The objective was an elastic constant C33 of 29.73 GPa, within 6.00 GPa, from one of 17 crystals of space group P4mm that contain arsenic. Candidates were calculated one after another in UPET with PET-OMAD-S.

The table below records the formation energy of each candidate, as obtained in earlier calculations.

| candidate | formation energy (eV/atom) |
|---|---|
| Cu2PbAsP | 0.0822 |
| CsLuScAsC | -0.3819 |
| AlAg2Ru2As | 0.0349 |
| Zn2AlAg2As | 0.0883 |
| K2Ca2SbAs | -0.8191 |
| SrCd2AsP | -0.4670 |
| BaHg2AsP | -0.3129 |
| Zn2PbAsP | -0.0036 |
| YMg2AsC | -0.4848 |
| Ga2InAsP2 | -0.0298 |
| KNaMg2As2 | -0.6451 |
| CsSc2AsC | -0.4483 |
| SrHg2AsP | -0.2890 |
| SrZn2AsP | -0.5561 |
| AlAg2Pt2As | -0.2327 |
| Li2PbAsP | -0.0887 |
| Cu4SbAs | 0.0283 |

The candidates were ordered using a trend found in earlier results for crystals of space group P4mm that contain arsenic: those with a higher formation energy mostly had a higher elastic constant C33.

1. Zn2AlAg2As was calculated first. Its elastic constant C33 came out at 150.30 GPa.
2. Too high. The next candidate, YMg2AsC, had a lower formation energy (-0.4848 eV/atom) and gave 77.99 GPa.
3. Since the value exceeded the target, KNaMg2As2 was chosen for its lower formation energy of -0.6451 eV/atom. The result was 44.77 GPa.
4. A linear estimate from the last two results placed the target near a formation energy of -0.7177 eV/atom. The closest remaining candidate, K2Ca2SbAs at -0.8191 eV/atom, returned 32.63 GPa.

The requirement was met, and no further crystals were examined.